# A search of crystals of space group P4/mmm that contain oxygen for a given volume per atom

Among 13 crystals of space group P4/mmm that contain oxygen, one is to be found whose volume per atom equals 12.236 Å³ within a tolerance of 0.200 Å³. The candidates are calculated one after another, with PBEsol in VASP.

Values of mean atomic mass, already available for all candidates, are listed here.

| candidate | mean atomic mass (u) |
|---|---|
| SrHf2ZnO6 | 61 |
| CaCrO2 | 31 |
| La2CoSnO6 | 55 |
| ZrTiCd2O6 | 46 |
| CeHfO4 | 64 |
| ZrTaPb2O6 | 78 |
| Zr2AuAsO6 | 55 |
| Ba3ZnP2O | 79 |
| CaEuTi2O6 | 38 |
| Ba2HfGeO6 | 62 |
| YAlBi2O6 | 63 |
| ScFeBi2O6 | 61 |
| Ba2LaAg3O6 | 69 |

Earlier results for crystals of space group P4/mmm that contain oxygen show a tendency for a higher mean atomic mass to go with a larger volume per atom, and this tendency guides the search.

The first candidate chosen is Ba2HfGeO6. Its volume per atom is calculated as 13.133 Å³.

This is too high, so a crystal with a lower mean atomic mass is taken next: SrHf2ZnO6, whose mean atomic mass is 61 u. It gives 13.429 Å³.

The rule of thumb is not followed by SrHf2ZnO6, whose result lies further from the target. Factors other than the mean atomic mass must therefore play a part, and the search is continued. Since the result exceeds the target, the next candidate should have a lower mean atomic mass. La2CoSnO6 is chosen (55 u), and 12.292 Å³ is obtained.

This crystal is therefore the one sought, and the search is ended.